Here we search among 9 crystals that contain niobium for one with a mean nearest-neighbour distance of 2.1045 Å, within 0.0200 Å. Each candidate is calculated in turn with r2SCANh in VASP. The table below lists the known mean atomic mass of each candidate.

<table>
<tr><th>candidate</th><th>structure</th><th>mean atomic mass (u)</th></tr>
<tr><td>NbRuAs</td><td>half-Heusler</td><td>89.6</td></tr>
<tr><td>KNbO3</td><td>R3m</td><td>36.0</td></tr>
<tr><td>NbRuP</td><td>half-Heusler</td><td>75.0</td></tr>
<tr><td>Mg2NbAlO6</td><td>Fm-3m</td><td>26.4</td></tr>
<tr><td>NbAlPb2O6</td><td>Fm-3m</td><td>63.0</td></tr>
<tr><td>NbRuBi</td><td>half-Heusler</td><td>134.3</td></tr>
<tr><td>Sr2NbAlO6</td><td>Fm-3m</td><td>39.1</td></tr>
<tr><td>NbRuSb</td><td>half-Heusler</td><td>105.2</td></tr>
<tr><td>Ca2NbAlO6</td><td>Fm-3m</td><td>29.6</td></tr>
</table>

Previous results for crystals that contain niobium point to a simple trend, in which those with a higher mean atomic mass mostly also have a larger mean nearest-neighbour distance. The choice of candidates follows this trend. We start with Mg2NbAlO6, which gives 2.0091 Å. The value is too low. Sr2NbAlO6 has a higher mean atomic mass, namely 39.1 u, so it comes next, giving 2.0825 Å. That is too low, so next comes a crystal with a higher mean atomic mass: NbAlPb2O6, whose mean atomic mass is 63.0 u. It gives 2.0990 Å. Its value matches the target of 2.1045 Å within the tolerance, so this is the crystal the search was meant to find.